# Finding the shear strain between [001] and [010] that gives Ta4NbCr3C4 (Pm) a target mean nearest-neighbour distance

Here we search for the shear strain between [001] and [010] that brings the mean nearest-neighbour distance of Ta4NbCr3C4 (Pm) to 2.034 Å within 0.001 Å, using PBEsol in CP2K 2026.2. Keep in mind that runs are possible only at 0, +1.8, +3.6 and +5.4 %.

The first run, at 0 %, gives 2.046 Å. The first run used a setting at one end of the range, and its value came out too high. That leaves only settings on one side, so the next run uses +1.8 %, which gives 2.044 Å. The last step went the right way but not far enough, so we go further, to +5.4 %. This gives 2.033 Å. With this, we are within the tolerance of the target, and no further runs are needed.

Here are the runs from this section once more, in the order in which they were done.

```
strain (%)	mean nearest-neighbour distance (Å)
0	2.046
1.8	2.044
5.4	2.033
```